# Determination of the share of Si replaced by Ge that sets the volume per atom of HfSiO4 (F-43m)

The task is to find the share of Si replaced by Ge at which the volume per atom of HfSiO4 (F-43m) reaches 23.9 Å³, within 0.1 Å³. This is determined by calculations with PBE in VASP. Permitted settings for the runs: 0, 25, 50 and 75 %.

At 0 %, the calculated value is 23.4 Å³.
The first run used a setting at one end of the range, and its result was too low. Only settings on one side of it remain, so 50 % is run next. It gives 24.5 Å³.
A straight line through the last two points meets the target at about 23 %, so the next run is at 25 %, the nearest available setting. It gives 23.9 Å³.
This meets the target of 23.9 Å³ within the tolerance, and the search stops here.